I tried to determine the biaxial strain in the (0001) plane at which ZnCdSe2 (P3m1) reaches a mean nearest-neighbour distance of 2.5075 Å, allowing a deviation of 0.0006 Å. All runs were done with WC in SIESTA 5.4.2. Only -0.5, 0, +0.5 and +1 % could be used as settings in my runs.

For a starting point I chose 0 %. This gave 2.5112 Å.
The value so far was too high. Since stretching a crystal usually moves its atoms apart, I moved to -0.5 %, which gave 2.5073 Å.
That is close enough to the target of 2.5075 Å, and the search ended after two runs.